Which strain along [001] under uniaxial stress gives GaIn3Se4 (I-42m) a transverse strain of −0.42 %, within 0.04 %? Runs with PBEsol in SIESTA settle it. Runs are possible only at the following settings: -1.5, -0.75, +0.75 and +1.5 %.

First run: −1.5 %, result 0.41 %. +0.75 % comes next, because a crystal that is stretched in one direction usually shrinks across it and the value so far is too high. It gives −0.20 %. By a straight line through the last two points, the target lies at about +1.56 %. +1.5 % is the nearest setting and gives −0.39 %. Close enough to the target. Search finished after three runs.